At what biaxial strain in the (100) plane does the band gap of AlTlSe2 (I4/mcm) reach 1.094 eV within 0.006 eV? Runs with mBJ in VASP 6.6.1 settle this. Structural relaxation preceded these calculations and used PBEsol. Calculations are available only at 0, +0.75, +1.5 and +2.25 %, so the answer must be chosen from these settings.

The search begins at +2.25 % with a value of 1.143 eV. The value from the first run, made at a limiting setting, exceeds the target. The search therefore continues on the only side left, where +1.5 % gives 1.098 eV. This meets the target of 1.094 eV within the tolerance, and no further runs are needed.